# Tuning the volume per atom of NaLi3H4 (Pmmm) through the biaxial strain in the (100) plane

The volume per atom of NaLi3H4 (Pmmm) should come to 9.389 Å³, within 0.030 Å³. I searched for the biaxial strain in the (100) plane that does this, using PBEsol in GPAW. Keep in mind that the settings are limited to -1.5, -0.75, 0, +0.75 and +1.5 %.

I began with a run at 0 %. It came out at 9.502 Å³.

So far the value is too high. Since stretching a crystal usually gives it more volume, the next setting should be -0.75 %. It gives 9.377 Å³. This lies within the tolerance of the target. The search took two runs.